There are 13 candidates, all crystals of space group Imm2. The goal is a volume per atom of 26.4 Å³, with a tolerance of 0.7 Å³. Calculations use r2SCAN in the unnamed plane-wave code, one crystal at a time. For every candidate, the mean atomic mass is already known:

```
candidate,mean atomic mass (u)
Zn4BeTe2Se3,76
Ga5AsP4,55
Ti2VMoN2,45
Al4GaSb5,79
Ti3MoCN,44
Y2Sc2Ga2InN7,44
ZnCd2Te3,112
Nb2SiO,57
InFe2Pb,108
Si7C3,23
AlGa2Sb2As,81
Ga2In3N5,55
Sr2Ca2As2O,60
```

For crystals of space group Imm2, mean atomic mass and volume per atom tend to rise together. Earlier results show a higher mean atomic mass mostly paired with a larger volume per atom. This steers the choice. First up: Ti2VMoN2, with a calculated volume per atom of 11.9 Å³. Too low. AlGa2Sb2As, with a higher mean atomic mass of 81 u, comes next. It yields 26.8 Å³. This is the crystal that was looked for. The search took two runs.